Calculations with r2SCAN in VASP 6.6.1 are run on 13 films with (10-10) faces in turn. The aim is a surface energy of 3.019 J/m². The tolerance is 0.100 J/m². For each candidate, the mean nearest-neighbour distance is already known from earlier calculations. The table shows these values.

| candidate | crystal structure | film | mean nearest-neighbour distance (Å) |
|---|---|---|---|
| CdSe(10-10) | wurtzite | 7.6 Å | 2.5860 |
| MgS(10-10) | wurtzite | 13.9 Å | 2.3990 |
| MgO(10-10) | wurtzite | 14.3 Å | 1.9361 |
| Mg4PBr5(10-10) | P-62m | 6.8 Å | 2.5286 |
| YGaPt(10-10) | P-62m | 12.6 Å | 2.7268 |
| AlP(10-10) | wurtzite | 6.7 Å | 2.2939 |
| InAuO2(10-10) | R-3m | 5.7 Å | 2.0208 |
| NbN(10-10) | NiAs type | 5.1 Å | 2.1359 |
| CsCdBr3(10-10) | P6_3/mmc | 13.2 Å | 2.9755 |
| HgTe(10-10) | wurtzite | 4.0 Å | 2.7752 |
| PdTe(10-10) | NiAs type | 10.8 Å | 2.7586 |
| Al2GaB3N6(10-10) | P31m | 8.6 Å | 1.5942 |
| LiC6(10-10) | P6/mmm | 11.2 Å | 1.5105 |

Among films with (10-10) faces, a larger mean nearest-neighbour distance mostly goes with a lower surface energy. The search uses this to choose the next candidate.

The first calculation is for HgTe(10-10). The surface energy is 0.125 J/m². Since the value is too low, the next crystal needs a smaller mean nearest-neighbour distance. Al2GaB3N6(10-10) has a mean nearest-neighbour distance of 1.5942 Å. Its calculated value is 1.013 J/m². The result lies below the target. The search moves to a smaller mean nearest-neighbour distance. The next candidate is LiC6(10-10), with 1.5105 Å. It yields 4.024 J/m². The search ends without a match. The results so far and the search rule place the wanted mean nearest-neighbour distance between 1.5105 Å and 1.5942 Å. None of the untried candidates has a value in that range. The closest result was for LiC6(10-10), with 4.024 J/m².